### Volume per atom of TaSi5Ge6 (P-4m2) as a function of pressure

The volume per atom of TaSi5Ge6 (P-4m2) depends on the pressure. The setting at which it reaches 21.810 Å³, within 0.070 Å³, is located here by calculations with GFN1-xTB in tblite. The available settings are restricted to 0, 2, 4 and 6 GPa, and no intermediate values can be computed.

At 0 GPa, the starting point, the result is 22.848 Å³.

The value obtained so far is too high. Since pressure lowers the volume per atom, the next run is made at 4 GPa, which gives 21.821 Å³.

This result agrees with the target of 21.810 Å³ within the tolerance, and the search ends after two runs.